**Search for a given minimum direct gap among crystals that contain oxygen**

This entry seeks, among 9 crystals that contain oxygen, one with a minimum direct gap of 0.57 eV, within 0.09 eV. The minimum direct gap is calculated for one candidate at a time with AM05 in ABINIT 10.8.3. The geometries used here come from an earlier relaxation with PBE. The table lists the candidates with their known mean atomic masses.

```
candidate  structure  mean atomic mass (u)
GeO2          rutile                  34.9
KNbO3            R3m                  36.0
Li5CuSO2      P4/mmm                  18.0
CaTi2PbO6     P4/mmm                  43.9
WMoO6           P4/n                  47.0
Si3SnO8         Cmmm                  27.6
TiO2          P3_121                  26.6
AlNO4            I-4                  17.5
GeO2        P4_12_12                  34.9
```

Within crystals that contain oxygen, earlier results link a higher mean atomic mass to a smaller minimum direct gap in most cases, which guides the choice of candidates.

The first candidate is Si3SnO8, with a minimum direct gap of 3.05 eV. Since the result exceeds the target, CaTi2PbO6 follows, its mean atomic mass being higher at 43.9 u. The result is 2.04 eV. With the result too high, WMoO6 is chosen for its higher mean atomic mass of 47.0 u. It returns 0.51 eV. The search ends here, since this crystal meets the target of 0.57 eV.